**Screening films with (001) faces for a given ionisation energy**

Calculations with PBEsol in GPAW 26.7.0 search 12 films with (001) faces for an ionisation energy of 4.6 eV, within 0.1 eV. One candidate is calculated at a time.

Earlier calculations provide the band gap of all candidates. They are collected in the table below.

```
candidate         crystal structure                     film  band gap (eV)
Rb2CuBr2Cl2(001)               Cmce                    3.6 Å          0.647
CaTe(001)                 rock salt                   15.7 Å          1.538
TaInO4(001)                    P2/c                    7.8 Å          2.649
CaSO4(001)                     Cmcm                    3.5 Å          4.935
SiGeN2O(001)                   P2_1                    4.8 Å          2.512
SrS(001)                          –  15 Å, Sr at the surface          2.351
PbF2(001)                      Pnma                    3.8 Å          4.361
In3Tl2I5(001)                     –  12 Å, Tl at the surface          1.475
KCl(001)                  rock salt                   18.7 Å          5.053
CsAgCl2(001)                   Cmcm                    5.5 Å          2.859
NaMgAs(001)                  P4/nmm                   14.2 Å          1.008
CsBr(001)                 rock salt                    7.2 Å          4.347
```

In films with (001) faces, the band gap and the ionisation energy mostly rise together, as earlier results show. Those with a larger band gap thus tend to have a higher ionisation energy. This guided the search.

PbF2(001) is calculated first. Its ionisation energy comes out as 6.7 eV. This is too high. A crystal with a smaller band gap is next. This is CaTe(001), with a band gap of 1.538 eV. It gives 4.6 eV. The crystal meets the condition. The search took two runs.